This search covers 8 crystals that contain gallium. We seek a transverse speed of sound of 1.8 km/s within 0.1 km/s. Each candidate is calculated in turn with HISS in the unnamed plane-wave code. We already know the mean atomic mass of all candidates. The table shows it.

\begin{tabular}{lrr}
\hline
candidate & structure & mean atomic mass (u) \\
\hline
Y3GaO & Pm-3m & 70.49 \\
Ga2CuAgTe2S2 & C2 & 78.77 \\
Ga2CuAgTe2SeS & P1 & 84.64 \\
GaInAg2TeSe3 & P1 & 95.60 \\
LiGaSe2 & I-42d & 58.65 \\
LiGa2AgSe4 & I-4 & 71.27 \\
Mg2GaAgTe4 & I-42m & 92.08 \\
BaMgGa3 & I-4m2 & 74.16 \\
\hline
\end{tabular}

Among crystals that contain gallium, those with a higher mean atomic mass mostly have a lower transverse speed of sound, according to earlier results. The search uses this trend.

1. First, BaMgGa3: the transverse speed of sound is 2.7 km/s.
2. This is too high, so a crystal with a higher mean atomic mass is next: GaInAg2TeSe3, with 95.60 u. It gives 1.8 km/s.

The tolerance is met. The search is complete after two runs.